# AlN (wurtzite): adjusting share of Al replaced by In to obtain a required density

The density of AlN (wurtzite) is to be brought to 4.503 g/cm³, within 0.200 g/cm³, by adjusting the share of Al replaced by In. All runs use r2SCAN in the unnamed plane-wave code. Only the settings 0, 25, 50, 75 and 100 % are accessible to the calculations.

At 50 %, the initial calculation yields 5.500 g/cm³. The first value lies above the target. To determine which way to proceed, a second calculation is made at 0 %, giving 3.271 g/cm³.

A linear estimate from the last two results places the target near 28 %. At 25 %, the closest setting available, the value is 4.499 g/cm³. With this result inside the tolerance, the search stops.